Wanted is the strain along [100] under uniaxial stress at which the density of Zr2Pb4Sb2O13 (Imm2) comes to 7.80 g/cm³, give or take 0.01 g/cm³. The answer comes from calculations with PET-OMat-S in UPET. Results can be obtained at -3.6, -2.4, -1.2 and 0 % only.

The first run is at 0 % and gives 7.72 g/cm³.

So far the value is too low. It is known that stretching a crystal usually lowers its density. This points to −1.2 % as the next setting. The result is 7.76 g/cm³.

A linear estimate from the last two runs puts the target at about −2.4 %. The closest setting on offer is −2.4 %. It gives 7.80 g/cm³.

This is within the tolerance of the target. The search ends with three runs in total.